## Searching crystals of space group I4/mmm for a target density

The aim is to find which of 12 crystals of space group I4/mmm has a density of 3.3 g/cm³ to within 0.4 g/cm³. Candidates are taken one at a time and calculated with PBE in VASP. Below are the candidates together with their known mean atomic mass.

<table>
<tr><th>candidate</th><th>mean atomic mass (u)</th></tr>
<tr><td>GeSn2P2</td><td>74</td></tr>
<tr><td>Tb2Y2H</td><td>99</td></tr>
<tr><td>MnAu2</td><td>150</td></tr>
<tr><td>Sb4O</td><td>101</td></tr>
<tr><td>SnPb3S4</td><td>109</td></tr>
<tr><td>Bi2Te3</td><td>160</td></tr>
<tr><td>YNb2</td><td>92</td></tr>
<tr><td>Mg3Te</td><td>50</td></tr>
<tr><td>Ti2Nb2Ge</td><td>71</td></tr>
<tr><td>GaSi2S2</td><td>38</td></tr>
<tr><td>HfH2</td><td>60</td></tr>
<tr><td>TaPb2</td><td>198</td></tr>
</table>

In crystals of space group I4/mmm, as earlier results show, the density is mostly higher when the mean atomic mass is higher. This served as our guide in the search. The first candidate is YNb2, and its density comes out as 6.8 g/cm³. Too high, so we move to a lower mean atomic mass. The candidate Mg3Te has 50 u and gives 3.5 g/cm³. This crystal therefore meets the requirement, which completes the search after two runs.